We look for the biaxial strain in the (110) plane that brings the volume per atom of PbTe (rock salt) to 35.18 Å³, with a tolerance of 0.04 Å³, using PBE calculations in VASP. The runs are restricted to -1.5, -1, -0.5 and 0 %, and no other settings can be used.

Starting at 0 %, we obtain 35.44 Å³. At this stage the value is too high. We know that stretching a crystal usually gives it more volume, so we move to -1 % and obtain 34.97 Å³. From a straight line through the two most recent points, the target lies near -0.55 %. At -0.5 %, the nearest available setting, the result is 35.20 Å³. As this falls within the tolerance, we stop the search, having made three runs in total.